Among 12 crystals that contain magnesium, the aim is to find a crystal with a Young's modulus of 216.0 GPa, within 7.0 GPa. The calculations use MACE-MPA-0+D3(BJ) in MACE and treat one candidate at a time. The following table lists the mean nearest-neighbour distance of each candidate, taken from earlier calculations.

```
candidate	mean nearest-neighbour distance (Å)
MgZn2Sn3O6 (Pm)	2.03
Mg4ZrTiO8 (C2/m)	2.00
Mg4ZrGeO8 (I-4)	1.89
Mg3Zn4CdO8 (Pm)	1.99
MgZnCd2O4 (P3m1)	2.05
Mg4SiSnO8 (F-43m)	1.88
MgAl2Se2S2 (R-3m)	2.30
MgZnCdTe3 (P3m1)	2.73
MgZn4O5 (R3m)	1.99
Mg4SiGeO8 (F-43m)	1.83
Mg2Zn5O7 (R3m)	1.98
MgSn3O4 (Amm2)	2.11
```

Since earlier results for crystals that contain magnesium show that those with a larger mean nearest-neighbour distance mostly have a lower Young's modulus, the mean nearest-neighbour distance of each candidate offered a guide to where its Young's modulus would lie. The first result is that of Mg4ZrGeO8: 78.7 GPa. The result lies below the target. The next candidate therefore has a smaller mean nearest-neighbour distance: Mg4SiGeO8, at 1.83 Å, which gives 261.1 GPa. The last two results, joined by a straight line, point to a mean nearest-neighbour distance of about 1.84 Å. Running Mg4SiSnO8 (1.88 Å), the nearest remaining, gives 217.3 GPa. This is the crystal sought, since its result meets the target of 216.0 GPa.